Dependence of the uniaxial stress of LiH (rock salt) on strain along [111] under uniaxial stress

For LiH (rock salt), the strain along [111] under uniaxial stress is sought at which the uniaxial stress comes to 0.8 GPa, with a tolerance of 0.2 GPa. The runs are PBEsol calculations performed in Quantum ESPRESSO 7.5. The set of settings at which runs are possible is limited to -1.6, -0.8, +0.8 and +1.6 %.

The initial run is made at -0.8 % and yields -0.8 GPa. The current value is too low. It is known that more stretching needs more tensile stress. The search therefore moves to +1.6 %, which yields 1.6 GPa. Linear estimation from the last two results places the target near +0.80 %. The closest setting available is +0.8 %, where the value is 0.8 GPa. This value meets the target of 0.8 GPa within the tolerance, and no further run is needed.